### Cs2GePbI6 (Fm-3m): determination of the share of I replaced by Br required for a specified formation energy

The aim is to establish, by PBEsol calculations in GPAW 26.7.0, the share of I replaced by Br at which the formation energy of Cs2GePbI6 (Fm-3m) equals -1.1178 eV/atom to within 0.0100 eV/atom. Runs are limited to 0, 33.3, 66.7, 83.3 and 100 %, and no intermediate settings are available.

A first calculation at 66.7 % yields -1.2605 eV/atom. The value is below the target. With only one point the direction is unknown, so we tried 83.3 %, which gives -1.3008 eV/atom. The last two runs, joined by a straight line, point to about 8 %. The run at 0 %, the nearest available, gives -1.1132 eV/atom. The value falls within tolerance, which concludes the search after three runs.